**Biaxial strain in the (100) plane needed for a given maximum atomic spin moment in Nb2WMoO8 (C2/m)**

We look for the biaxial strain in the (100) plane that brings the maximum atomic spin moment of Nb2WMoO8 (C2/m) to 0.576 μB, within 0.010 μB, using PBE calculations in Quantum ESPRESSO. The accessible settings are limited to 0, +0.8, +1.6 and +2.4 %.

At +1.6 % the first run gives 0.662 μB.
Since the value is too high and the direction is not yet known, the next run is at 0 %. It gives 0.505 μB.
The last two runs give a linear estimate of about +0.72 %. At +0.8 %, the nearest available setting, the result is 0.583 μB.
The target 0.576 μB is met within the tolerance, and the search ends.